Which of the crystals that contain tin has the wanted band gap

We seek, among 9 crystals that contain tin, a crystal with a band gap of 3.5 eV. A deviation of 0.1 eV is accepted. Each candidate is calculated separately with HSE06@PBE, using GPAW 26.7.0. The structures used here come from an earlier relaxation with PBEsol. The table gives the mean atomic mass of each candidate. These values are known in advance.

| candidate | mean atomic mass (u) |
|---|---|
| ZnAg2SnS4 (I-42m) | 66 |
| Mg4SiGe2SnO12 (P1) | 29 |
| ZnSn2O5 (Cmcm) | 48 |
| HfGeSn2O8 (P2/m) | 51 |
| CdSnO3 (Cm) | 56 |
| Ge3Sn3N8 (Imm2) | 49 |
| Zr3SnO4F6 (Fm-3m) | 41 |
| Hf3SnSe8 (P-4) | 107 |
| SnSe2 (I-42d) | 92 |

We draw on earlier results for crystals that contain tin. In these, a higher mean atomic mass usually comes with a smaller band gap. The search is guided accordingly.

We begin with Ge3Sn3N8. The result is 1.6 eV. The value is too low. A lower mean atomic mass is called for, so Zr3SnO4F6 comes next (41 u). The result is 3.4 eV. The search is complete after two runs. This is the crystal sought.